Calculations with PBEsol in SIESTA were run to find the biaxial strain in the (001) plane that brings the minimum direct gap of NaF (rock salt) to 6.247 eV, within 0.010 eV. At present, runs can be set up at -1.6, -0.8, 0, +0.8 and +1.6 % only.

The search begins at 0 %, which gives 6.120 eV. One run leaves the direction open, and the value is too low. The second run, at -0.8 %, gives 6.186 eV. A straight line through the last two runs reaches the target at about -1.54 %. The nearest available setting is -1.6 %, which gives 6.254 eV. With this, the search is complete after three runs.